### Al2O3 (R3m): finding the biaxial strain in the (0001) plane that gives a target density

The aim is to find the biaxial strain in the (0001) plane at which the density of Al2O3 (R3m) reaches 3.76 g/cm³, within 0.01 g/cm³. Calculations with PBE in VASP 6.6.1 are used to answer this. Only the settings -3, -2, -1 and 0 % were available for the runs.

Starting from -1 %, the first result is 3.69 g/cm³.

At this point the result is too low. It is known that stretching a crystal usually lowers its density. This points the search toward -2 %, where the value is 3.75 g/cm³. The value is close enough to the target, and the search ends after two runs.